## Finding a crystal with a chosen minimum direct gap among crystals that contain zinc

We have 10 crystals that contain zinc and want one whose minimum direct gap is 0.403 eV, give or take 0.100 eV. We calculate the minimum direct gap for one candidate after another with r2SCAN in VASP 6.6.1. Here is the mean nearest-neighbour distance for each candidate, taken from earlier calculations.

```
candidate	mean nearest-neighbour distance (Å)
ZnCdHgTe3 (Imm2)	2.75
Hf2Zn2GeO8 (C2/m)	1.96
ZnHg2S3 (I-4m2)	2.46
Zn4GeO5 (R3m)	1.99
MgZnCdHg3Te6 (P1)	2.75
ZnAlSbS (R3m)	2.42
MgZnSiO4 (C2/m)	1.77
ZnGe3O7 (C2)	1.78
ZnPbS2 (P-4m2)	2.49
Mg2ZnCdSeS3 (Cm)	2.42
```

Among crystals that contain zinc, a larger mean nearest-neighbour distance mostly goes with a smaller minimum direct gap, judging by earlier results. That guides our choice here.

We start with ZnGe3O7, and its minimum direct gap comes out at 2.949 eV.

That is too high, so we pick a crystal with a larger mean nearest-neighbour distance: ZnHg2S3, at 2.46 Å, which gives 0.464 eV.

That is the one we want, so we stop the search after two runs.